To find the biaxial strain in its plane at which the mean nearest-neighbour distance of PbIF (single layer) is 2.8718 Å, within 0.0010 Å, I ran a series of calculations with SevenNet-l3i5 in SevenNet 0.13.0. Runs are possible only at -1.5, -0.75, 0, +0.75 and +1.5 %, so that is the set of settings to choose from.

To begin with I tried -1.5 %, which gave 2.8442 Å.

Since the value was too low and stretching a crystal usually moves its atoms apart, the sensible next step was 0 %. It gave 2.8580 Å.

Drawing a straight line through the last two results puts the target at roughly +1.50 %. The closest setting I could use was +1.5 %, and there the result was 2.8722 Å.

Since this lies within the tolerance, the search was complete after three runs.